The mean nearest-neighbour distance is to be 2.5124 Å, within 0.0200 Å, for one of 13 crystals of space group Pmm2 that contain phosphorus. Candidates are calculated singly with PBEsol, using VASP 6.6.1. Each candidate's mean atomic mass is already available and is listed here.

```
candidate,mean atomic mass (u)
AlIn5As2P4,72.90
AlInBiP,95.44
TaCrMo2P4,68.59
LuGaAsP,87.65
AlGa3SbP3,56.35
Al4SbP2N,38.21
TaNbMo2P4,73.71
Al2InBP4,37.94
MgGaP2C2,30.00
Ga5InSb5P,91.93
TaNb3As2P2,83.93
Ga6Sb3AsP2,76.71
Mg3SbP,45.13
```

Among crystals of space group Pmm2 that contain phosphorus, a higher mean atomic mass has mostly gone with a larger mean nearest-neighbour distance in earlier results, and we use this to choose.

We begin with MgGaP2C2, which gives 1.9154 Å. The result is too low, so a crystal with a higher mean atomic mass comes next: AlInBiP, with a mean atomic mass of 95.44 u. It gives 2.5462 Å. A straight line through the last two results puts the target at a mean atomic mass of about 91.93 u. Of those left, Ga5InSb5P is nearest (91.93 u) and gives 2.6062 Å. For Ga5InSb5P the value moved the wrong way, so the mean atomic mass is clearly not the only factor. The search carries on. Since the value exceeds the target, we choose a lower mean atomic mass: TaNb3As2P2 (83.93 u), which gives 2.5472 Å. Linearly, the target corresponds to a mean atomic mass of about 79.21 u. Among the remaining crystals, Ga6Sb3AsP2, with 76.71 u, is nearest. It gives 2.4931 Å. The result agrees with the target of 2.5124 Å within the tolerance, so this is the crystal sought.